This search looks for the share of N replaced by C that gives TiMo3N4 (P-6m2) a formation energy of −0.088 eV/atom, within 0.040 eV/atom. Each run is a calculation with PBEsol in GPAW. Runs were possible at a fixed set of values, namely 0, 25, 50, 75 and 100 %.

The search begins at 0 %, which gives −0.886 eV/atom. The first run sat at one end of the range of settings, and its result came out too low. That leaves settings on one side only. The next run, at 25 %, gives −0.653 eV/atom.

A linear estimate from the last two runs puts the target near 86 %. We run at 75 %, the nearest setting. The result is −0.289 eV/atom. The change went the right way without arriving. So the next run moves on to 100 %. It returns −0.106 eV/atom. The value falls within the tolerance. With four runs, the search is complete.